**Screening boron interstitials by defect formation energy**

Among 14 boron interstitials, we look for one with a defect formation energy of 5.4 eV, to within 0.1 eV. Each candidate is calculated in turn, with PBE in the unnamed plane-wave code.

For reference, these are the maximum shifts of a host atom of the candidates from earlier calculations.

```
candidate   crystal structure                                                                   defect  max. shift of a host atom (Å)
TiZn2Ni2Au               P4mm                                         B interstitial, cell of 25 atoms                            0.4
PtRh                   P4/mmm                                         B interstitial, cell of 33 atoms                            0.1
Ta4Co2N                 Fd-3m                                         B interstitial, cell of 29 atoms                            0.1
In3Ni2                  P-3m1                                         B interstitial, cell of 31 atoms                            0.3
W2MoN3                    R32                                         B interstitial, cell of 25 atoms                            0.7
TiMo2Si6                 C222                                         B interstitial, cell of 37 atoms                            0.4
ZrTi3Si4                   Pm                                         B interstitial, cell of 33 atoms                            0.2
ZrSi2                    Cmcm                                         B interstitial, cell of 31 atoms                            0.3
In                       R-3m                                         B interstitial, cell of 28 atoms                            0.1
Ta2VB6                   R-3m                                         B interstitial, cell of 37 atoms                            0.8
Ni3Pt              Cu3Au type                                         B interstitial, cell of 33 atoms                            0.1
TiNbAl2Ru4               R-3m                                         B interstitial, cell of 33 atoms                            0.5
Cu2H                     R-3m                                         B interstitial, cell of 37 atoms                            0.2
Ti3MoN2                  Imm2  B interstitial, −3% biaxial strain in the (001) plane, cell of 31 atoms                            0.1
```

The choice is guided by earlier results for boron interstitials, in which those with a larger maximum shift of a host atom mostly have a higher defect formation energy. The first candidate, the B interstitial in TiZn2Ni2Au, comes out at 0.3 eV. That is too low, so next we take a crystal with a larger maximum shift of a host atom: the B interstitial in W2MoN3, whose maximum shift of a host atom is 0.7 Å. It gives 3.1 eV. Since the result is below the target, we pick the B interstitial in Ta2VB6, with a larger maximum shift of a host atom of 0.8 Å. Result: 5.4 eV. This is the crystal we were looking for, found after three runs.